Searching crystals of three elements for a target band gap

Using GPAW 26.7.0 with MS2, band gap is calculated candidate by candidate to find which of 15 crystals of three elements reaches 0.65 eV within 0.10 eV. All structures had previously been relaxed at the PBEsol level.

Known values of mean atomic mass for all candidates are given in the following table.

```
candidate	structure	mean atomic mass (u)
Ta2AlC	R-3m	100
CaCuO2	P4/mmm	34
AlCuAg	P3m1	66
TiAlAu2	Heusler	117
HfNiGe	half-Heusler	103
Cu2SnBi	P-6m2	114
MgZn2Se3	I-4m2	65
Ga2InP3	Imm2	58
NaNbO3	R3c	33
CdGeN2	P3m1	53
Zr3HfO8	C2/c	48
CdAgSb	half-Heusler	114
Zn5PbS6	P3m1	61
NaAsSe2	Cm	64
MgZn3O4	Pm-3m	36
```

The choice of candidates relies on a trend from earlier results for crystals of three elements: a higher mean atomic mass mostly goes with a smaller band gap. First in line is NaNbO3, with a band gap of 2.98 eV. Since the value is too high, HfNiGe is tried next, having a higher mean atomic mass of 103 u. It yields 0.63 eV. The result matches the target of 0.65 eV, so this crystal is the one sought.